### Which strain along [111] under uniaxial stress gives Si4Ge3C (P-43m) the wanted volume per atom

Runs with PBE in CP2K 2026.2 determine at which strain along [111] under uniaxial stress the volume per atom of Si4Ge3C (P-43m) equals 18.815 Å³, within 0.020 Å³. Only the settings 0, +1, +2 and +3 % are available for runs.

The first run, at 0 %, gives 18.575 Å³. The value so far is too low. Since stretching a crystal usually gives it more volume, the search moves to +2 %, which gives 18.827 Å³.

The result matches the target of 18.815 Å³ within the tolerance, and the search stops after two runs. Between the runs, exactly 18.815 Å³ corresponds to about +1.90 % by interpolation.